Goal: find the share of Be replaced by Zn at which the density of BeS (zinc blende) reaches 3.48 g/cm³, within 0.07 g/cm³. We run PBE+U calculations in Quantum ESPRESSO. We can run the calculations only at 0, 25, 50, 75 and 100 %.

We start at 0 % and get 2.35 g/cm³. At the extreme setting tried first, the value is too low, so only one direction is open. The next run takes 25 % and returns 2.89 g/cm³. A straight line through the last two runs reaches the target at about 52 %. The nearest available setting is 50 %, and it gives 3.34 g/cm³.

The last step goes the right way but not far enough. We move on to 100 % and get 3.99 g/cm³. We narrow in between 50 % and 100 % with a run at 75 %, which yields 3.70 g/cm³. Between the neighbouring settings 50 % and 75 %, the result passes 3.48 g/cm³, but neither run lands within the tolerance. The closest setting is 50 % with 3.34 g/cm³. A linear estimate places the target at roughly 60 %.